Using PBE+D3(BJ) in VASP 6.6.1, we calculate the formation energy of 16 crystals that contain lutetium one at a time until we find one at -1.09 eV/atom, within 0.08 eV/atom.

For each candidate, the volume per atom is known from previous calculations, as listed below.

```
candidate	structure	volume per atom (Å³)
NaLuH2F2	R3m	12.822
LuAlO3	P3m1	11.616
LuCuH2F2	R3m	13.037
LuAgH2F2	R3m	14.054
LuAsTe2Se2	P-6m2	26.040
LuNbS6	Pm	19.634
LuScCl2O2	P4mm	15.994
LaLuTe6	Amm2	29.690
LuBiS2O	P4/nmm	20.687
LuTaSe2S2	Pm	22.619
LuTe	NiAs type	26.575
LuAgNF	R3m	14.950
LuTe	rock salt	26.501
LuYCl6	C2	29.119
LiLuH2F2	R3m	11.539
LuAgPF	R3m	16.378
```

We let earlier results guide the search. For crystals that contain lutetium, those with a larger volume per atom have mostly shown a higher formation energy.

Our first calculation was for LiLuH2F2. Its formation energy is -2.00 eV/atom.

The result is below the target, which points to a crystal with a larger volume per atom. Next is LuBiS2O (20.687 Å³), giving -1.77 eV/atom.

That is too low, so the next candidate should have a larger volume per atom. We chose LuTe (rock salt), whose volume per atom is 26.501 Å³, and it gives -1.14 eV/atom.

This crystal is the one we were looking for, so the search stops here.